Among 9 crystals of space group P-4m2 that contain antimony, we look for one with a mean nearest-neighbour distance within 0.030 Å of 2.489 Å. Calculations with r2SCAN in VASP 6.6.1 are run for one candidate at a time.

The following table gives the known mean atomic mass for each candidate.

```
candidate   mean atomic mass (u)
B2SbN                         39
Ti2CuSb3                      87
In4SbP2N                      82
B2SbP                         44
In2BiSb                      140
B2SbAs                        55
In6SbAs2P3                    88
InBSb2                        92
In4Sb3P                      107
```

Earlier results for crystals of space group P-4m2 that contain antimony show that those with a higher mean atomic mass mostly have a larger mean nearest-neighbour distance. This guides the choice.

We begin with In6SbAs2P3. Its mean nearest-neighbour distance comes out as 2.610 Å. To bring the value down, we pick a crystal whose mean atomic mass is lower: In4SbP2N, at 82 u. The result is 2.478 Å. The search is therefore complete after two runs, and this crystal is the answer.